Goal: the biaxial strain in the (001) plane at which the volume per atom of Ni3RuSi2Ge2 (Pm) reaches 13.07 Å³, within 0.02 Å³. Calculations use MACE-MPA-0 in MACE. Calculations can be done for -3, -2, -1 and 0 % and for no other settings.

The search starts at 0 %, which gives 13.34 Å³.

The value so far is too high. It is known that stretching a crystal usually gives it more volume. So the next setting is -1 %. It gives 13.21 Å³.

The last two points on a straight line give about -2.1 % for the target. The run goes to -2 %, the nearest option, and gives 13.08 Å³.

This lies within the tolerance. The search ends.